Candidates come from a set of 11 crystals of the Cu3Au type, and LDA calculations in SIESTA give the density of states near the Fermi level of each in turn until one reaches 0.691 states/eV per atom, within 0.030 states/eV per atom. Earlier calculations provide the following values of the mean nearest-neighbour distance for the candidates.

| candidate | mean nearest-neighbour distance (Å) |
|---|---|
| VZn3 | 2.6166 |
| Ni3Sn | 2.5813 |
| VFe3 | 2.4465 |
| AgW3 | 2.7884 |
| TaZn3 | 2.6892 |
| TaIr3 | 2.7266 |
| FeNi3 | 2.4374 |
| Mg3In | 3.1154 |
| NbZn3 | 2.6989 |
| NiPt3 | 2.6838 |
| ZrIr3 | 2.7646 |

The search draws on earlier results for crystals of the Cu3Au type, which show that a larger mean nearest-neighbour distance mostly comes with a lower density of states near the Fermi level.

A calculation on VFe3 opens the search and returns 1.080 states/eV per atom. Since the value is too high, the next choice is VZn3, with a larger mean nearest-neighbour distance of 2.6166 Å. The calculation returns 0.437 states/eV per atom. The last two results suggest, by a linear estimate, a mean nearest-neighbour distance of about 2.5494 Å, so the next candidate is Ni3Sn (2.5813 Å). Its result is 0.671 states/eV per atom. This crystal is the one the search looks for, so the search ends here.